In this exercise we ask at which share of Cu replaced by Al the density of states near the Fermi level of ScCu (CsCl type) reaches 0.685 states/eV per atom, within 0.020 states/eV per atom. We answer it with PBE calculations in GPAW. The available settings are limited to 0, 25, 50, 75 and 100 %.

Our first try is at 100 %, and it comes out at 0.513 states/eV per atom. We began at one end of the range and got a value below the target. The search can only continue in one direction now. Trying 75 % gives 0.679 states/eV per atom. We are within the tolerance now, and the search stops.